The biaxial strain in the (10-10) plane required for the density of GaIn2AsP2 (P3m1) to reach 4.80 g/cm³, within a tolerance of 0.01 g/cm³, is located by a series of PBEsol runs in VASP 6.6.1. The accessible settings were limited to 0, +1, +2 and +3 %, and no intermediate values were considered.

At 0 %, a value of 4.92 g/cm³ is obtained. +1 % was tried next, because the value so far was too high and stretching a crystal usually lowers its density. It gave 4.86 g/cm³.

Linear estimation based on the last two runs gives a setting of about +2.0 %. The run at +2 %, the closest available, results in 4.80 g/cm³. This satisfies the target of 4.80 g/cm³: at +2 %, a value of 4.80 g/cm³ is obtained after three runs.